The target is an ionisation energy of 3.924 eV, within 0.100 eV, among 9 films that contain lithium. Each candidate is calculated in turn with PBE, using Quantum ESPRESSO 7.5. Below, the band gap of each candidate is given as found in earlier calculations.

| candidate | crystal structure | film | band gap (eV) |
|---|---|---|---|
| LiYNCl(11-20) | R3m | 3.5 Å | 1.870 |
| Li2O(111) | antifluorite | 10.7 Å | 2.952 |
| Li2CO3(001) | C2/c | 5.8 Å | 4.936 |
| NaLiCl2O8(010) | Amm2 | 10.2 Å | 5.424 |
| LiTaO3(0001) | R-3 | 14.5 Å | 4.542 |
| LiAlO2(001) | P4_12_12 | 6.3 Å | 3.823 |
| CsLiTeO4(100) | I-4 | 15.1 Å | 2.651 |
| Na3Li3Bi2(11-20) | P-6m2 | 5.2 Å | 0.413 |
| LiGeBO4(100) | I-4 | 6.8 Å | 3.364 |

For films that contain lithium, earlier results show that the ionisation energy is mostly higher where the band gap is larger. This rule guides which candidate comes next.

1. A first calculation, for Li2CO3(001), yields 5.953 eV.
2. Too high a value calls for a smaller band gap. The candidate Li2O(111), with 2.952 eV, is calculated next and gives 3.934 eV.

With this result, the crystal sought has been found, and the search stops after two runs.